At which biaxial strain in the (10-10) plane does the maximum zone-centre phonon frequency without LO shift of Al2GaN3 (P-3m1) reach 729 cm⁻¹, within 2 cm⁻¹? We answer this with PBEsol calculations in VASP 6.6.1. Only the settings 0, +1.2, +2.4 and +3.6 % are available for runs.

The search begins at +3.6 %, with a result of 717 cm⁻¹. The first result, taken at an end of the range, was too low. This leaves only one direction open. Running with +2.4 % gives 730 cm⁻¹. The value is close enough to the target, so the search ends after two runs.